The mean nearest-neighbour distance of ZnCd5SeS5 (P2) is to be brought to 2.5024 Å, within 0.0005 Å, by choosing the strain along [001] under uniaxial stress. The calculations use SevenNet with SevenNet-l3i5. Calculations can be done at -3, -1.5, 0, +1.5 and +3 % and at no other setting.

The first run, at 0 %, gives 2.4994 Å. It is known that stretching a crystal usually moves its atoms apart. With the current value too low, the search continues at +3 %, which yields 2.5049 Å. By a linear estimate from the last two runs, the target lies at about +1.6 %. The next run is at +1.5 %, the nearest available setting, and gives 2.5021 Å. This is within the tolerance, and the search ends.

The runs discussed so far appear in the table below, in chronological order.

```json
[
  {"strain (%)": 0, "mean nearest-neighbour distance (Å)": 2.4994},
  {"strain (%)": 3, "mean nearest-neighbour distance (Å)": 2.5049},
  {"strain (%)": 1.5, "mean nearest-neighbour distance (Å)": 2.5021}
]
```